# Selecting from sheets that contain platinum by effective hole mass

Among 12 sheets that contain platinum, the search looks for an effective hole mass of 0.998 mₑ, within 0.080 mₑ. Each candidate receives its own calculation with r2SCAN in VASP.

For each candidate, the band gap is already known from earlier calculations:

| candidate | band gap (eV) |
|---|---|
| Zr2PtSe2S4 | 1.41 |
| PtTe2 | 0.84 |
| PdPtTe2Se2 | 1.47 |
| Pd2Pt2Te3Se4S | 1.53 |
| ZrPt2Se2S4 | 1.40 |
| PdPtSe2S2 | 1.51 |
| HfPtSe3S | 0.78 |
| Pd2Pt2TeSe4S3 | 1.52 |
| ZrPtSe3S | 0.78 |
| Pt4Te4Se3S | 1.15 |
| PtO2 | 2.01 |
| PtTeSe | 1.16 |

Among sheets that contain platinum, a larger band gap mostly goes with a larger effective hole mass, according to earlier results. The search uses this to choose candidates.

A calculation for Pd2Pt2Te3Se4S, the first candidate, gives an effective hole mass of 2.304 mₑ. Too high. A candidate with a smaller band gap follows, namely PtTe2 at 0.84 eV, and yields 0.468 mₑ. The last two results, joined by a straight line, point to a band gap of about 1.04 eV. Pt4Te4Se3S (1.15 eV) lies nearest and gives 0.994 mₑ. This matches the target of 0.998 mₑ, and the search ends after three runs.